Selection by minimum direct gap from crystals of space group P4mm that contain oxygen

For 8 crystals of space group P4mm that contain oxygen I look for a minimum direct gap of 2.409 eV, allowing 0.007 eV. The minimum direct gap is calculated in SIESTA with RPBE, one candidate after another. From earlier calculations, the candidates have the mean nearest-neighbour distances shown here.

```
candidate  mean nearest-neighbour distance (Å)
Mg2ZnCdO4                                2.149
Ba2HfTiO6                                2.170
ZrTiPb2O6                                2.051
Ba2TiSnO6                                2.170
BaSrTi2O6                                2.083
BaTiO3                                   2.097
ZrSnPb2O6                                2.179
ZrHfPb2O6                                2.164
```

I choose candidates with the help of earlier results for crystals of space group P4mm that contain oxygen: in these, the mean nearest-neighbour distance and the minimum direct gap mostly move in opposite directions, so a larger mean nearest-neighbour distance points to a smaller minimum direct gap.

The first candidate is ZrHfPb2O6, and its minimum direct gap comes out as 2.425 eV. That is too high, so I turn to a crystal with a larger mean nearest-neighbour distance: Ba2HfTiO6, whose mean nearest-neighbour distance is 2.170 Å. It gives 2.414 eV. This crystal meets the target of 2.409 eV, so the search ends here.